## The strain along [100] under uniaxial stress that gives TiSi2O6 (C222) a chosen transverse strain

The target is a transverse strain of 0.32 % for TiSi2O6 (C222), within 0.07 %. The setting to vary is strain along [100] under uniaxial stress. Each run uses PET-OMat-S+D3(BJ) in UPET 0.3.1. The settings at which a calculation may be performed are restricted to -2, -1, +1 and +2 %.

At +1 %, the first run yields -0.34 %.

So far the result was too low. It is known that a crystal that is stretched in one direction usually shrinks across it. That pointed to -1 % as the next setting. The run gave 0.34 %. The value is close enough to the target. No further runs are needed.